Of 11 crystals that contain magnesium, which reaches an effective hole mass of 1.09 mₑ (tolerance 0.05 mₑ)? Each candidate is calculated in turn with LDA in GPAW. Known minimum direct gap per candidate, taken from previous calculations:

| candidate | structure | minimum direct gap (eV) |
|---|---|---|
| Mg2Cd2SeS3 | Pmm2 | 1.56 |
| MgZnCdTe3 | P3m1 | 0.98 |
| MgCdSeS | R3m | 1.56 |
| MgSi2GeO6 | R3 | 3.34 |
| MgGeO3 | R-3 | 4.31 |
| Mg2Zn3O5 | Cm | 1.62 |
| Mg3Te2Se | P3m1 | 1.82 |
| MgGeN2 | Pna2_1 | 3.02 |
| Mg2PtO4 | Imma | 1.12 |
| MgZnSe2 | R3m | 1.59 |
| Mg2ZnO3 | P-3m1 | 3.43 |

Among crystals that contain magnesium, those with a larger minimum direct gap have mostly had a larger effective hole mass in earlier results. The choice follows this trend.

First run on Mg3Te2Se: 0.43 mₑ.

Since the value is below the target, MgGeN2 follows, with its larger minimum direct gap of 3.02 eV. It gives 0.59 mₑ.

Being below the target, this result points to a crystal with a larger minimum direct gap. MgGeO3, whose minimum direct gap is 4.31 eV, gives 1.99 mₑ.

The last two results, joined by a straight line, place the target near a minimum direct gap of 3.48 eV. Of the remaining candidates, Mg2ZnO3 (3.43 eV) is closest. Result 1.07 mₑ.

This crystal is the one sought. Search complete.